## Choosing the pressure for a desired density in ZrO2 (fluorite)

At which pressure does the density of ZrO2 (fluorite) come to 6.378 g/cm³, within 0.010 g/cm³? This is determined here with PBE calculations carried out in GPAW. It should be kept in mind that the runs are restricted to the settings 0, 3, 6 and 9 GPa.

As a starting point, a run at 0 GPa yields 6.163 g/cm³. Pressure raises the density, as is known from physics. With the current value too low, this fixes the side on which the next setting lies, and 3 GPa was therefore run. Its result was 6.239 g/cm³. By a linear estimate from the two most recent runs, the target lies at about 8.5 GPa. The calculation at the nearest available setting, 9 GPa, gives 6.383 g/cm³. This is close enough to the target to end the search, which took three runs in total.